At what pressure does the band gap of Ag3SbS3 (R3c) reach 0.564 eV, within 0.010 eV? Calculations with PBEsol in CP2K answer this question. The structures used here come from an earlier relaxation with PBE. Runs are possible at 0, 0.5, 1, 1.5 and 2 GPa and at no other setting.

A first calculation at 1 GPa gives 0.636 eV.

This is too high. One run does not show which way to go, so a second run follows at 0 GPa. It gives 0.801 eV.

A linear estimate from the last two runs puts the target near 1.44 GPa. We run at 1.5 GPa, the closest available setting, and obtain 0.567 eV.

With this result the target is met within the tolerance. In total the search took three runs.